## Selecting from crystals that contain boron on the basis of minimum direct gap

Here 10 crystals that contain boron are searched for a minimum direct gap of 1.728 eV, within 0.070 eV, with one candidate at a time calculated by PBE in VASP 6.6.1.

The formation energy of each candidate is known from earlier calculations and is listed below.

| candidate | structure | formation energy (eV/atom) |
|---|---|---|
| Al2InBN4 | Cm | −0.643 |
| B5P3N2 | Imm2 | −0.350 |
| CuBF4 | Cmcm | −2.190 |
| Al3GaB2As6 | Cm | −0.152 |
| LiBS2 | R3m | −0.529 |
| In3B5N8 | C2 | −0.325 |
| Al3B3Bi2SbAs3 | Cm | 0.131 |
| Y4Sc2InBN8 | Pm | −1.286 |
| B5SbAs2P2 | I-4m2 | −0.022 |
| YAl2BN4 | P3m1 | −0.861 |

Earlier results for crystals that contain boron show that those with a higher formation energy mostly have a smaller minimum direct gap, which guides the choice among these candidates.

To begin with, YAl2BN4 is calculated and yields 2.113 eV.

Since the result is too high, the next candidate has a higher formation energy. This is LiBS2, at −0.529 eV/atom, and it gives 1.149 eV.

On a straight line through the two latest results, the target lies near a formation energy of −0.728 eV/atom. Among the remaining candidates, Al2InBN4 (−0.643 eV/atom) is closest and yields 1.715 eV.

The crystal thus meets the target within the tolerance, and the search ended.